## Searching among crystals that contain tantalum for a target shear modulus

Looking for a shear modulus of 90 GPa within 7 GPa among 12 crystals that contain tantalum, calculating one candidate at a time with PBE in the unnamed plane-wave code. Below is the volume per atom per candidate, as found in earlier calculations.

```
candidate     structure  volume per atom (Å³)
Ta2WN3            P-62m                 11.36
Ti4Ta2NbVSi8       Cmmm                 14.96
TaV2B6             R-3m                  8.38
TaNbP2               Pc                 15.94
YTaPb2O6           Amm2                 16.20
LuYTa2O8             P2                 12.50
Ta4Co7Ge6         Im-3m                 13.58
Zr2HfTa3N6        P-62m                 11.30
TaNbCN             Pmm2                 11.24
TaNb3N4            Pmm2                 10.95
TaVN2              Imm2                  9.86
K2TaAsO6          Fm-3m                 11.77
```

Earlier work on crystals that contain tantalum suggests a rule of thumb: where the volume per atom is larger, the shear modulus is mostly lower. We follow it here.

Run 1 is TaNb3N4, and the shear modulus comes out as 237 GPa. Too high, so we chose YTaPb2O6, with a larger volume per atom of 16.20 Å³. It gives 17 GPa. Going by a linear estimate, the target sits at a volume per atom of about 14.46 Å³. We ran Ti4Ta2NbVSi8 (14.96 Å³), the closest left, and got 73 GPa. That falls short. Trying a smaller volume per atom with Ta4Co7Ge6 (13.58 Å³) gives 87 GPa. That matches 90 GPa within the tolerance, so this is our crystal.